# AlIn3Sb4 (Pmm2): strain normal to the plane against biaxial strain in the (100) plane

At what biaxial strain in the (100) plane does the strain normal to the plane of AlIn3Sb4 (Pmm2) equal 1.1 % to within 0.1 %? This is determined by PBEsol calculations in VASP 6.6.1. The set of permitted settings is restricted to -1.5, -0.75, +0.75 and +1.5 %.

The first run, at -0.75 %, gives 0.5 %.

The current result is too low, and a crystal that is stretched in a plane usually gets thinner across it. The search therefore moves to -1.5 %. Result: 1.1 %.

The deviation from 1.1 % is within the tolerance. The search is complete after two runs.